Using PET-MAD-S 1.6 in UPET, we look for the share of Si replaced by Ge at which W2MoSi6 (C222) reaches a lattice parameter a of 4.5730 Å, allowing a deviation of 0.0100 Å. We cannot choose the setting freely, because runs are possible only at 0, 16.7, 50, 83.3 and 100 %.

The first run, at 50 %, gives 4.6882 Å. We are above the target, and with only one run the way forward is not clear. At 83.3 % the value is 4.7559 Å. The direction was wrong, and we switch to 16.7 %, on the other side. There the value is 4.6173 Å. The change was in the right direction, yet too small. Going further, to 0 %, gives 4.5709 Å. With this value inside the tolerance, the search is complete after four runs. An interpolation between the runs suggests that the value would be exactly 4.5730 Å at about 0.8 %.